## Picking one of the films that contain bromine by its electron affinity

Out of 13 films that contain bromine, I wanted one whose electron affinity came to 2.3 eV within 0.1 eV. I ran PBE calculations in GPAW 26.7.0, one candidate after another.

Values of mean nearest-neighbour distance for all candidates were available from earlier calculations, as follows:

```
candidate        crystal structure    film  mean nearest-neighbour distance (Å)
CsPbBr3(010)                  Pnma   4.7 Å                               2.9637
CsGeBr3(11-20)                 R3m  16.0 Å                               2.7987
GaCuAsBr(11-20)                R3m   8.1 Å                               2.3721
RbMnBr3(10-10)            P6_3/mmc  19.8 Å                               2.8921
RbAuBr3(010)                  C2/m  14.9 Å                               2.6883
CsTlBrCl(110)                 P4mm   3.4 Å                               3.1267
BaBrCl(100)                 P4/nmm   7.4 Å                               3.0991
RbKIBr(110)                 P4/mmm   7.1 Å                               3.4820
CsKBr2(11-20)                 R-3m   5.0 Å                               3.2414
SrBr2(100)                    Pnma   5.8 Å                               3.0775
CdBiS2Br(100)                 C2/m   6.6 Å                               2.5911
CsGeBr2Cl(010)                  Cm   4.0 Å                               2.6859
CsLiBr2(100)                P4/nmm  10.5 Å                               2.7957
```

Earlier results for films that contain bromine showed that those with a larger mean nearest-neighbour distance mostly had a smaller electron affinity, so I used that to guide the choice.

My first pick was RbAuBr3(010), with a result of 5.5 eV. Since the value was too high, I went for RbKIBr(110), with a larger mean nearest-neighbour distance of 3.4820 Å. It came out at 1.7 eV. From a linear estimate based on the last two results, the target corresponded to a mean nearest-neighbour distance of roughly 3.3567 Å. The closest remaining candidate was CsKBr2(11-20), at 3.2414 Å, which gave 1.6 eV. The step to CsKBr2(11-20) led away from the target, against expectation, so the mean nearest-neighbour distance did not tell the whole story. The search continued. Since the value was too low, I went for SrBr2(100), with a smaller mean nearest-neighbour distance of 3.0775 Å. It came out at 2.4 eV. The result was within the tolerance, so the search among the crystals ended here after four runs.